At what pressure does the change in volume per atom of As3Se2S (P-3m1) reach -16.53 %, within 0.70 %? Calculations with LDA in SIESTA are used to answer this. The available runs are limited to the settings 5, 10, 15 and 20 GPa.

Starting at 20 GPa, one obtains -17.93 %. The search began at the end of the range. That first value was too low. So the remaining settings all lie on one side. Next comes 15 GPa, which gives -14.48 %. Settings 15 GPa and 20 GPa, which are neighbours, give results either side of -16.53 %, and neither lies within the tolerance, so no setting is found. The closest result is that of 20 GPa, namely -17.93 %. A straight-line estimate puts the target at about 18.0 GPa.